Find which of 13 crystals of space group Immm has a Fermi velocity within 0.20 ×10⁵ m/s of 5.06 ×10⁵ m/s. Each candidate is calculated in turn, using PBEsol in GPAW 26.7.0. The candidates and their mean nearest-neighbour distances, as found in earlier calculations, are given in the table.

```
candidate  mean nearest-neighbour distance (Å)
MgAg2                                     2.85
AlCo2Ir                                   2.47
TiGe2                                     2.73
Ta2WMo                                    2.75
WMo3                                      2.71
LiGe                                      2.47
PtRu2                                     2.64
AlCo2Rh                                   2.48
Ni2Pd                                     2.52
Pt2Mo                                     2.72
NbPd2                                     2.78
AlRu3                                     2.51
Ni2Mo                                     2.52
```

Among crystals of space group Immm, a larger mean nearest-neighbour distance has mostly gone with a higher Fermi velocity in earlier results, and we use this to choose.

The calculation for AlCo2Rh, taken first, gives 2.44 ×10⁵ m/s. The result is too low, so a crystal with a larger mean nearest-neighbour distance comes next: PtRu2, with a mean nearest-neighbour distance of 2.64 Å. It gives 5.04 ×10⁵ m/s. This is the crystal we were looking for, so the search ends here.